The question here is at which biaxial strain in the (0001) plane the volume per atom of NiSb (NiAs type) reaches 17.473 Å³, within 0.030 Å³. I answer it with calculations using PET-MAD-S 1.6 in UPET 0.3.1. The calculations can be set up at -1, 0, +1 and +2 %, and at no other settings.

The run at 0 % comes out at 17.085 Å³. The value so far is too low. Since stretching a crystal usually gives it more volume, the next run moves to +1 %, which gives 17.259 Å³. The straight line through the two latest points crosses the target at roughly +2.2 %. At +2 %, the nearest setting, the value is 17.455 Å³. That is close enough to the target of 17.473 Å³, and the search stops after three runs.